# Finding the biaxial strain in the (10-10) plane that gives Si4Sn (R-3m) a chosen volume per atom

For Si4Sn (R-3m), the question is which biaxial strain in the (10-10) plane gives a volume per atom of 22.43 Å³ within 0.08 Å³. It is answered with PBE calculations, run in VASP. Runs are possible at -2.4, -1.2, 0, +1.2 and +2.4 %, and not at any setting in between.

The first run, at 0 %, gives 23.24 Å³. It is known that stretching a crystal usually gives it more volume. As the value obtained so far is too high, the search moves to -1.2 %, and the result there is 22.83 Å³. Following a straight line through the last two runs, the target lies near -2.4 %. The next run uses -2.4 %, the nearest setting, and gives 22.44 Å³. This is within the tolerance of the target, so the search ends after three runs.

The table below lists every run described above, in the order in which it was made.

```
strain (%)  volume per atom (Å³)
0                          23.24
-1.2                       22.83
-2.4                       22.44
```